## AlGa2InO6 (Cm): setting the minimum direct gap through the choice of pressure

Which pressure brings the minimum direct gap of AlGa2InO6 (Cm) to 1.911 eV, within 0.040 eV? Calculations with PBE in Quantum ESPRESSO can answer this. Calculations can only be run at the following settings: 0, 3, 6, 9 and 12 GPa.

At 0 GPa, the calculation gives 1.759 eV. An extreme setting was used first, and the value it produced is too low. The remaining options are all on one side, so the next run is at 3 GPa, with the result 1.932 eV.

This meets the target within the tolerance. The search is complete after two runs. If one interpolates between the runs, a value of exactly 1.911 eV corresponds to about 2.64 GPa.